Sought is the crystal among 9 crystals that contain sulfur with a Fermi velocity of 3.58 ×10⁵ m/s, within 0.05 ×10⁵ m/s. The Fermi velocity is calculated one candidate at a time with LDA in GPAW 26.7.0. The calculations were based on structures previously relaxed with rev-vdW-DF2.

For each candidate, the known mean atomic mass is given in the following table.

| candidate | mean atomic mass (u) |
|---|---|
| TiSeS (P3m1) | 52.97 |
| Ni2SeS (P4mm) | 57.10 |
| FeS (P4/nmm) | 43.95 |
| CrS2 (CdI2 type) | 38.71 |
| CuBiS2 (P3m1) | 84.16 |
| WSeS (P3m1) | 98.29 |
| PtSeS (P3m1) | 102.04 |
| NiPtTeS (R3m) | 103.36 |
| HgBiS2 (P3m1) | 118.42 |

In choosing among the candidates, use is made of the observation that, for crystals that contain sulfur, a higher mean atomic mass mostly goes with a higher Fermi velocity.

For WSeS, the first candidate, the Fermi velocity comes out as 3.74 ×10⁵ m/s. Since the value is too high, CuBiS2 is calculated next for its lower mean atomic mass of 84.16 u. The result is 3.77 ×10⁵ m/s. The value for CuBiS2 departs from the target despite the rule of thumb, indicating that the mean atomic mass is not decisive by itself. The search proceeds. Since the value is too high, TiSeS is calculated next for its lower mean atomic mass of 52.97 u. The result is 3.55 ×10⁵ m/s. The search among the crystals ends here, since this one fulfils the condition.